**Tuning the lattice parameter c of Zn2Al3InO8 (R-3m) through the pressure**

The question here is which pressure brings the lattice parameter c of Zn2Al3InO8 (R-3m) to 14.67 Å within 0.01 Å, and we address it with r2SCAN in VASP. Because the runs could be performed only at 0, 4, 8 and 12 GPa, the search for the wanted value is restricted to these settings.

The first run, at 4 GPa, gives 14.75 Å.

The value so far was too high. Because pressure usually shortens the lattice parameters, the next run used 8 GPa, which gave 14.68 Å.

This meets the target of 14.67 Å within the tolerance, and the search stops.